Here we search 11 point defects in crystals that contain magnesium for one with a defect formation energy of 8.53 eV, accepting a deviation of 0.30 eV. The calculations, made one candidate at a time, use PBEsol in VASP 6.6.1.

The following table gives the outward shift of the neighbours for every candidate. These values were obtained in earlier calculations.

\begin{tabular}{lrrr}
\hline
candidate & crystal structure & defect & mean outward shift of neighbours (Å) \\
\hline
MgGa2O4 & spinel & Mg-on-Ga antisite, cell of 28 atoms & 0.064 \\
MgZn2Cd3O6 & P3m1 & Cd-on-Mg antisite, cell of 48 atoms & 0.170 \\
MgZn2CdO4 & Pm & Cd-on-Mg antisite, cell of 32 atoms & 0.191 \\
MgZn2O3 & I-4m2 & Zn vacancy, cell of 29 atoms & 0.227 \\
MgCd2Hg3Te6 & P3m1 & Cd vacancy (site 2 of 2), cell of 35 atoms & -0.295 \\
Mg5ZnO6 & P31m & Mg vacancy (site 2 of 2), cell of 35 atoms & 0.263 \\
MgZn2CdS4 & P3m1 & Zn vacancy (site 1 of 2), cell of 31 atoms & 0.023 \\
Mg4SiGeO8 & P3m1 & Si-on-Mg antisite (site 2 of 2), cell of 28 atoms & 0.039 \\
Mg2ZnHg2Te5 & Cm & Hg vacancy (site 1 of 2), cell of 29 atoms & -0.330 \\
MgZnGe2O6 & R3 & Mg vacancy, cell of 39 atoms & 0.072 \\
MgSc2S4 & spinel & S vacancy, cell of 27 atoms & -0.121 \\
\hline
\end{tabular}

It helps to know a trend seen in earlier results for point defects in crystals that contain magnesium: a larger outward shift of the neighbours usually comes with a higher defect formation energy. We rely on this trend when picking candidates.

We begin with the Mg-on-Ga antisite in MgGa2O4. Its defect formation energy comes out as 0.73 eV. Because this is too low, the next run is for the Mg vacancy in Mg5ZnO6, a crystal with a larger outward shift of the neighbours (0.263 Å). It yields 8.58 eV. Since the value lies within the tolerance, this is the crystal we set out to find. In total the search required two runs.